Solution: choosing one of the films with (110) faces by its work function

The task is to pick from 11 films with (110) faces one whose work function is 4.67 eV, to within 0.06 eV. I run PBEsol calculations in VASP for one candidate after another. Earlier calculations give the mean nearest-neighbour distance of each candidate, as listed below.

| candidate | crystal structure | film | mean nearest-neighbour distance (Å) |
|---|---|---|---|
| HfRu(110) | CsCl type | 9.1 Å | 2.70 |
| FeRh(110) | CsCl type | 12.6 Å | 2.54 |
| TiTaAl2(110) | Pmmm | 9.3 Å | 2.75 |
| CoCuAg2(110) | P4mm | 3.8 Å | 2.45 |
| Ti2ZnAg(110) | P4/mmm | 8.0 Å | 2.71 |
| MoAs(110) | I4_1md | 5.9 Å | 2.49 |
| Sr(110) | bcc | 16.5 Å | 3.98 |
| Na3Bi(110) | Fm-3m | 10.7 Å | 3.19 |
| In4Au(110) | Ccce | 5.6 Å | 2.78 |
| TiCrN2(110) | P4/mmm | 8.3 Å | 2.02 |
| Zr2CuPt(110) | P4/mmm | 7.0 Å | 2.77 |

Among films with (110) faces, a larger mean nearest-neighbour distance has mostly gone with a smaller work function in earlier results, and this guides my choice.

I start with MoAs(110), whose work function comes out as 4.52 eV. Too low. I move to a smaller mean nearest-neighbour distance and choose CoCuAg2(110) (2.45 Å), which gives 4.69 eV. The result is within the tolerance, so this is the crystal I wanted.